### Tuning the lattice parameter c of In3AsP2 (Cm) through the share of In replaced by Al

To find the share of In replaced by Al that gives In3AsP2 (Cm) a lattice parameter c of 6.9083 Å (within 0.0300 Å), I ran GPAW with PBE at several settings. We can only run it at 0, 33.3, 66.7, 83.3 and 100 %.

The starting point was 66.7 %, which gave 7.0136 Å. That was above the target, and one run can't show the direction. A second run at 33.3 % gave 7.1941 Å. From the last two runs, a linear estimate gives roughly 86 %. So I ran 83.3 %, the nearest setting. That gave 6.9247 Å. This lies within the tolerance of the target. The search took three runs.